At which thickness of a film with (001) faces does the work function of HfPtSi (Pnma) come to 4.252 eV? The tolerance is 0.004 eV. Runs are done with PBEsol in the unnamed plane-wave code. The choice is limited to 7.5, 11.2, 15 and 18.7 Å. Runs at other settings are not possible.

The first run is at 11.2 Å. It gives 4.174 eV. This is too low. One run does not show which way to go, so a second run is made at 15 Å. It gives 4.242 eV. The value moved toward the target but did not reach it. 18.7 Å, further on, gives 4.253 eV. This is within the tolerance. The search ends here.